Search for the thickness of a hydrogen-capped film with (110) faces that gives SnC (zinc blende) a target ionisation energy

The thickness of a hydrogen-capped film with (110) faces is to be found at which SnC (zinc blende) has an ionisation energy of 5.2 eV, within 0.1 eV. Calculations are done with LDA in SIESTA. Runs are restricted to the settings 3.6, 5.3, 7.1 and 8.9 Å.

A first run at 8.9 Å gives 4.6 eV. An extreme setting was used first and produced a result below the target. Only one side of the range is left to search. 7.1 Å gave 4.7 eV. Not far enough yet. Continuing in the same direction, the run at 5.3 Å gives 4.8 eV. The step went the right way and fell short, so 3.6 Å is tried next. It gives 5.1 eV. The target is reached within the tolerance, and the search is stopped.